Search over strain along [0001] under uniaxial stress for a chosen volume per atom of Zr4HfCN4 (R-3m)

At which strain along [0001] under uniaxial stress does the volume per atom of Zr4HfCN4 (R-3m) come to 12.027 Å³, within 0.010 Å³? This was determined from PET-OMAD-S calculations in UPET. Runs can only be performed at the following settings: 0, +1.5, +3 and +4.5 %.

Starting at 0 %, the result is 11.886 Å³. The value so far is too low. Since stretching a crystal usually gives it more volume, the next run uses +3 %, which gives 12.027 Å³. With this, the tolerance is satisfied and the search was stopped.